# Searching crystals of space group P-6m2 that contain carbon for a wanted elastic constant C33

The task: find, among 13 crystals of space group P-6m2 that contain carbon, one with an elastic constant C33 of 411.12 GPa, to within 10.00 GPa. Each candidate is calculated separately with MACE-MPA-0 in MACE 0.3.16. Earlier calculations give the mean nearest-neighbour distance of each candidate:

| candidate | mean nearest-neighbour distance (Å) |
|---|---|
| Ge3C | 2.13 |
| Ti4ZnPbC2 | 2.33 |
| AlGaW4C2 | 2.27 |
| Nb4ZnPbC2 | 2.39 |
| Zr6AlSiC4 | 2.40 |
| In2CO | 2.27 |
| ScTaCO | 2.23 |
| TaV3C4 | 2.03 |
| ZrWC2 | 2.20 |
| Zr4AlCdC2 | 2.51 |
| HfTaNb2C4 | 2.13 |
| TaVBe2C2 | 1.95 |
| Hf6AlSiC4 | 2.37 |

Earlier results for crystals of space group P-6m2 that contain carbon show that a larger mean nearest-neighbour distance mostly goes with a lower elastic constant C33. This guides the choice.

The first candidate is Ti4ZnPbC2. Its elastic constant C33 comes out at 196.74 GPa.

Since the result is too low, we choose a crystal with a smaller mean nearest-neighbour distance. This is Ge3C, at 2.13 Å. Its result is 132.68 GPa.

Ge3C breaks the rule of thumb. Its result moved away from the target. Clearly mean nearest-neighbour distance is not the only factor. We go on. Since the result is too low, we choose a crystal with a smaller mean nearest-neighbour distance. This is TaVBe2C2, at 1.95 Å. Its result is 415.09 GPa.

The result is within the tolerance of the target. We have found the crystal.